The aim is to find the biaxial strain in the (0001) plane at which the c-axis lattice thermal conductivity at 300 K of SiO2 (P3_121) reaches 4.45 W/(m K), within 0.30 W/(m K). Calculations with PET-OMat-S in UPET are used to answer this. Only the settings -1, 0, +1 and +2 % were available for the runs.

The first run, at -1 %, gives 9.68 W/(m K). The opening run sat at one end of the available settings, and the value it produced was too high. The remaining candidates all lie on one side, so 0 % comes next. Its result is 7.91 W/(m K). A straight line through the last two runs reaches the target at about +2.0 %. The nearest available setting is +2 %, which gives 4.56 W/(m K). This is within the tolerance of the target, so the search ends here.